Which of 15 crystals that contain tungsten has a formation energy of −2.3337 eV/atom, within 0.1000 eV/atom? To find out, we calculate the formation energy of one candidate after another with r2SCAN in VASP. The table below gives the mean nearest-neighbour distance of the candidates, as obtained in earlier calculations.

| candidate | structure | mean nearest-neighbour distance (Å) |
|---|---|---|
| WMo3N4 | P2/m | 2.1708 |
| AgW3 | Fm-3m | 2.7633 |
| W2MoO9 | Cmmm | 1.9019 |
| Li2ZrWO6 | R3 | 1.9502 |
| WPO5 | P4/nmm | 1.6367 |
| TiW | P3m1 | 2.7721 |
| ZrW2MoN4 | P3m1 | 2.1829 |
| WMoSi4 | I4_1/amd | 2.5854 |
| CuW | R-3m | 2.6871 |
| HfW3Si5 | Cm | 2.5603 |
| W3Mo2 | C2/m | 2.7389 |
| WSi2 | P6/mmm | 2.5110 |
| TaW12Mo | P-1 | 2.7397 |
| Sr3WO6 | Fm-3m | 2.1806 |
| ZrWO4 | Pc | 2.0505 |

Among crystals that contain tungsten, a larger mean nearest-neighbour distance has mostly gone together with a higher formation energy in earlier results. The search uses this as a guide.

A first calculation, for AgW3, yields 0.7375 eV/atom. The result lies above the target. We therefore move to a smaller mean nearest-neighbour distance and calculate W2MoO9 (1.9019 Å), which yields −2.1852 eV/atom. Since the value is too high, the next candidate is WPO5, with a smaller mean nearest-neighbour distance of 1.6367 Å. Its result is −2.2750 eV/atom. The search ends with WPO5, whose result of −2.2750 eV/atom meets the target after three runs.